# Which pressure brings the band gap of MgTe (P4_2/mnm) to its target value

Using PBEsol in the unnamed plane-wave code, we searched for the pressure that brings the band gap of MgTe (P4_2/mnm) to 2.429 eV, with a tolerance of 0.006 eV. Our runs are restricted to 0, 0.5, 1 and 1.5 GPa, which means any answer must come from among these points.

Our starting point was 0 GPa, where the calculation gave 2.341 eV.

Since the first result was too low and had come from a setting at the edge of the range, every remaining candidate lay on a single side of it. The search moved to 1 GPa, and this run gave 2.428 eV. This lies within the tolerance, so the search ended here after two runs.